## Search among crystals of space group P4/mmm that contain gallium for a specified maximum zone-centre phonon frequency without LO shift

Among 10 crystals of space group P4/mmm that contain gallium, one is sought whose maximum zone-centre phonon frequency without LO shift equals 262.54 cm⁻¹ to within 20.00 cm⁻¹. Calculations with PET-OMat-S in UPET are made for a single candidate at a time.

The mean atomic mass is already known for every candidate and is listed below.

```
candidate	mean atomic mass (u)
MnGa	62
GaInSb2	107
Sr2VGaO6	39
LaGa5Ir	97
Sc3GaN4	33
GaAuRe2	160
LaGa5Fe	78
Ga2TeS	75
V2GaNiN	49
Ga3Co2Ir	87
```

Previous results show a tendency, within crystals of space group P4/mmm that contain gallium, for a higher mean atomic mass to go with a lower maximum zone-centre phonon frequency without LO shift. This informs the order in which candidates are examined.

Starting with LaGa5Fe gives a maximum zone-centre phonon frequency without LO shift of 233.27 cm⁻¹. Since the result is below the target, MnGa is chosen next for its lower mean atomic mass of 62 u. Its result is 254.26 cm⁻¹. The result is within tolerance of the target, which identifies this as the crystal sought.